## Searching crystals that contain strontium for a target formation energy

Among 10 crystals that contain strontium, we search for a formation energy of -3.3062 eV/atom, with a tolerance of 0.1000 eV/atom. The formation energy is calculated for one candidate after another, with r2SCAN in the unnamed code.

Earlier calculations give the mean nearest-neighbour distance for each candidate. They are listed in the table below.

```
candidate,structure,mean nearest-neighbour distance (Å)
SrCaLiPt,Cm,2.807
SrLi2Ta2S7,I4/mmm,2.481
SrAl2Ge2,P-3m1,2.683
SrGeSe3,R32,2.686
Sr6GeSnO2,P4/mmm,2.756
SrZn4Cu,Cmmm,2.668
Ba2SrTi3O9,Pmm2,2.076
SrCaSn2O6,P4/mmm,2.181
SrCaMg2O8,P-1,1.727
SrCaO4,I422,1.844
```

For crystals that contain strontium, earlier results show that the mean nearest-neighbour distance and the formation energy mostly rise together. So a larger mean nearest-neighbour distance points to a higher formation energy. I chose candidates with this in mind.

Our first candidate is Ba2SrTi3O9, with a calculated formation energy of -3.4243 eV/atom.

This is too low. So we pick a crystal with a larger mean nearest-neighbour distance: SrLi2Ta2S7, with 2.481 Å. It gives -1.3399 eV/atom.

A linear estimate from the last two results gives a mean nearest-neighbour distance of about 2.099 Å. SrCaSn2O6 is the closest of the remaining candidates, with 2.181 Å. It gives -2.3885 eV/atom.

After three runs, the search did not find the wanted crystal. Its mean nearest-neighbour distance should lie between 2.076 Å and 2.181 Å, given the search rule and the results so far. We have no untried candidate with a mean nearest-neighbour distance in that range. Of the crystals we tried, Ba2SrTi3O9 came closest, with -3.4243 eV/atom.